## NbN (I4_1md): dependence of the minimum direct gap on biaxial strain in the (001) plane

Target: a minimum direct gap of 0.764 eV (tolerance 0.010 eV) for NbN (I4_1md), adjusted through the biaxial strain in the (001) plane. Method: mBJ, VASP 6.6.1. Structural relaxation was carried out beforehand with r2SCAN. Calculations are available only at -1.2, 0, +1.2 and +2.4 %.

At 0 %, the first calculation yields 0.857 eV.

As the value is above the target and its dependence on the setting is not yet known, a further run was made at +1.2 %, yielding 0.768 eV.

The result agrees with the target of 0.764 eV within the tolerance, so no further runs were made.